### Adjusting the band gap of SrTiO3 (I4/mcm) by varying the biaxial strain in the (001) plane

A search was made for the biaxial strain in the (001) plane at which the band gap of SrTiO3 (I4/mcm) equals 2.04 eV to within 0.01 eV, using PBE as implemented in CP2K 2026.2. Only the settings -3.6, -2.4, -1.2 and 0 % can be examined, as the runs are restricted to these values.

The first calculation, at 0 %, gives 1.79 eV.

With the first run placed at one end of the range of settings and its result too low, the remaining candidates all lay on one side, and the following run, at -2.4 %, gave 1.96 eV.

A linear estimate based on the two most recent runs places the target near -3.5 %, so the next calculation is made at -3.6 %, the closest available setting. It yields 2.04 eV.

That result falls within the tolerance, which brought the search to an end.